The question is which of 10 crystals that contain aluminium has a maximum zone-centre phonon frequency without LO shift of 633.52 cm⁻¹, within 10.00 cm⁻¹. I calculated the maximum zone-centre phonon frequency without LO shift for one candidate at a time, with RPBE in SIESTA 5.4.2. Each candidate's volume per atom is known from earlier calculations, as follows:

\begin{tabular}{lr}
\hline
candidate & volume per atom (Å³) \\
\hline
Sc3AlO6 (R3) & 11.27 \\
Al2Ir (P4/mmm) & 17.56 \\
AlSb (zinc blende) & 30.94 \\
Al3SbAs2 (P3m1) & 26.52 \\
AlInAs2 (R3m) & 27.59 \\
AlBP2 (P3m1) & 16.53 \\
AlN (rock salt) & 8.51 \\
Al4CoPt (I422) & 15.51 \\
Ba2NbAlO6 (Fm-3m) & 13.29 \\
ScAlO3 (R3c) & 10.20 \\
\hline
\end{tabular}

Among crystals that contain aluminium, a larger volume per atom mostly goes with a lower maximum zone-centre phonon frequency without LO shift. That is what earlier results show. It guided my choice here.

The first candidate is ScAlO3. Its maximum zone-centre phonon frequency without LO shift comes out as 672.93 cm⁻¹. The result is above the target. I moved to a crystal with a larger volume per atom, Sc3AlO6 with 11.27 Å³. It comes out at 635.90 cm⁻¹. This is the one. The search among the crystals stops here.